Finding the biaxial strain in the (0001) plane at which the in-plane stress of MgCO3 (R-3c) is -1.729 GPa, within 0.300 GPa, took several PET-MAD-S 1.6+D3(BJ) calculations in UPET, which I describe below. The settings open to us are -1, -0.5, +0.5 and +1 %, and no other values can be run.

To begin with I tried -1 %, which gave -3.142 GPa. The value so far was too low, and since more stretching needs more tensile stress, the next setting had to lie on the side that corrects this. I chose +0.5 %, which gave 1.450 GPa. Drawing a straight line through the last two results puts the target at roughly -0.54 %. The closest setting I could use was -0.5 %, and there the result was -1.551 GPa. Since this lies within the tolerance, the search was complete after three runs.